Calculations at the PBE level in VASP were used to locate the pressure at which SiGeO4 (P6_3) attains a mean nearest-neighbour distance of 1.6192 Å, to within 0.0010 Å. Runs can be carried out only at 0, 3, 6, 9 and 12 GPa, with no intermediate settings.

A first calculation at 0 GPa gives a value of 1.6448 Å. It is known that pressure usually brings the atoms closer together. As the value reached so far is too high, the search moves to the side this points to, where 3 GPa gives 1.6376 Å. A straight line through the last two runs reaches the target at about 10.7 GPa. The nearest available setting is 12 GPa, which gives 1.6187 Å. This agrees with the target of 1.6192 Å within the tolerance, and the search therefore ends here.